## Search over pressure for a chosen band gap of ZnS (zinc blende)

The question is which pressure brings the band gap of ZnS (zinc blende) to 3.857 eV, within 0.030 eV. Each run uses HSE06@PBE in GPAW. All crystal structures had first been relaxed with PBEsol. Runs can be made at 0, 2.5, 5, 7.5 and 10 GPa and at no other settings.

Starting at 0 GPa gives 3.424 eV.
The first run used the extreme setting and gave a value that is too low, so only settings on one side remain. The next is 5 GPa, which gives 3.713 eV.
A straight line through the last two runs reaches the target at about 7.5 GPa. The nearest available setting, 7.5 GPa, gives 3.838 eV.
This is within tolerance of the target, 3.857 eV, and the search ends after three runs.